Which of 13 crystals that contain aluminium has a minimum direct gap of 1.488 eV, within 0.080 eV? We calculate the minimum direct gap for one candidate at a time, with PBEsol+D3 in GPAW 26.7.0.

The table below lists the mean nearest-neighbour distance of every candidate, taken from earlier calculations.

| candidate | structure | mean nearest-neighbour distance (Å) |
|---|---|---|
| Al2GaPN2 | P2_1 | 1.990 |
| ZnAl2S4 | spinel | 2.323 |
| Al2SeS | R3m | 2.375 |
| AlGa3P4 | P3m1 | 2.361 |
| Al2TeSe | P3m1 | 2.538 |
| Al2GaSb3 | P3m1 | 2.642 |
| AlGa2P3 | Cm | 2.359 |
| AlGaSbAs | R3m | 2.501 |
| Al2GaAs3 | P3m1 | 2.448 |
| Ga3AlN4 | P3m1 | 1.935 |
| Al2GaP3 | P3m1 | 2.359 |
| Al3SbAs2 | P3m1 | 2.480 |
| AlIn2As3 | I-4m2 | 2.535 |

Among crystals that contain aluminium, a larger mean nearest-neighbour distance mostly goes with a smaller minimum direct gap, according to earlier results. This helps us choose.

The first candidate is Al2GaPN2, with a minimum direct gap of 2.653 eV.

This lies above the target. A crystal with a larger mean nearest-neighbour distance comes next, namely ZnAl2S4 (2.323 Å), and the result is 2.373 eV.

Since the value is too high, the next candidate has a larger mean nearest-neighbour distance: Al2TeSe with 2.538 Å, giving 1.276 eV.

The last two results give a linear estimate of about 2.496 Å for the mean nearest-neighbour distance. Of the remaining crystals, AlGaSbAs, at 2.501 Å, is nearest, and it gives 0.483 eV.

This is a step in the wrong direction: AlGaSbAs breaks the rule of thumb. More than mean nearest-neighbour distance matters here, and we keep looking. Since the value is too low, the next candidate has a smaller mean nearest-neighbour distance: AlGa2P3 with 2.359 Å, giving 1.496 eV.

AlGa2P3 meets the target with 1.496 eV, after five runs.